**The biaxial strain in the (001) plane at which SnCO4 (Cc) reaches a target band gap**

We search for the biaxial strain in the (001) plane that sets the band gap of SnCO4 (Cc) to 2.96 eV within 0.01 eV. Each run uses LAK in VASP. The geometries come from an earlier relaxation with PBEsol. Calculations are available only at -2, -1, 0, +1 and +2 %.

The first run, at 0 %, gives 3.00 eV. The result lies above the target. A second run at +2 % is needed to find the direction. It yields 2.93 eV. We draw a straight line through the last two results. It reaches the target at about +1.1 %. At +1 %, the nearest option, we obtain 2.96 eV. This is within the tolerance, so no further run is needed.

The full sequence of runs is summarized below.

| strain (%) | band gap (eV) |
|---|---|
| 0 | 3.00 |
| 2 | 2.93 |
| 1 | 2.96 |